**Finding the biaxial strain in the (110) plane that gives Ba2ZrSnO6 (P4/mmm) a target in-plane stress**

The task is to find the biaxial strain in the (110) plane at which the in-plane stress of Ba2ZrSnO6 (P4/mmm) reaches 7.723 GPa, within 0.800 GPa. Each run is a PBEsol calculation in SIESTA 5.4.2. Only the settings -2.4, -1.2, +1.2 and +2.4 % are supported for runs.

A first calculation at -1.2 % gives -4.375 GPa. It is known that more stretching needs more tensile stress. As the value so far is too low, +2.4 % is the appropriate next setting. It yields 7.294 GPa. This is within the tolerance of the target, and the search ends after two runs.